The goal is a crystal with a maximum zone-centre phonon frequency without LO shift of 281.63 cm⁻¹. A deviation of up to 40.00 cm⁻¹ is accepted. There are 15 crystals of three elements to choose from. We calculate them one by one with PW91 in GPAW 26.7.0.

The mean nearest-neighbour distance of each candidate is known from earlier calculations. The values are listed below.

| candidate | mean nearest-neighbour distance (Å) |
|---|---|
| BaMgS2 (R-3m) | 2.84 |
| LaH2F (P6/mmm) | 2.37 |
| GaBP2 (P3m1) | 2.10 |
| TiAlNi2 (Heusler) | 2.55 |
| HgCdTe2 (P-4m2) | 2.86 |
| GaInP2 (P-4m2) | 2.46 |
| GaAlP2 (P3m1) | 2.39 |
| HfNiSn (half-Heusler) | 2.65 |
| TiSiO4 (I-4) | 1.67 |
| BaZrO3 (cubic perovskite) | 2.28 |
| LiZnN (half-Heusler) | 2.13 |
| BaSnO3 (cubic perovskite) | 2.26 |
| YPtSb (half-Heusler) | 2.86 |
| ScAlN2 (P4/mmm) | 2.16 |
| GaInSb2 (P-4m2) | 2.74 |

Earlier work on crystals of three elements shows a trend. A larger mean nearest-neighbour distance mostly comes with a lower maximum zone-centre phonon frequency without LO shift. The next candidate is chosen with this in mind.

The first candidate is BaSnO3. Its maximum zone-centre phonon frequency without LO shift comes out at 567.39 cm⁻¹.

This is too high. So a crystal with a larger mean nearest-neighbour distance is next: HfNiSn, with a mean nearest-neighbour distance of 2.65 Å. It gives 219.96 cm⁻¹.

From the last two results, a linear estimate gives a mean nearest-neighbour distance of about 2.58 Å. Among the remaining crystals, TiAlNi2 is nearest, at 2.55 Å. The calculation gives 310.18 cm⁻¹.

The crystal matches the target within the tolerance. The search ends.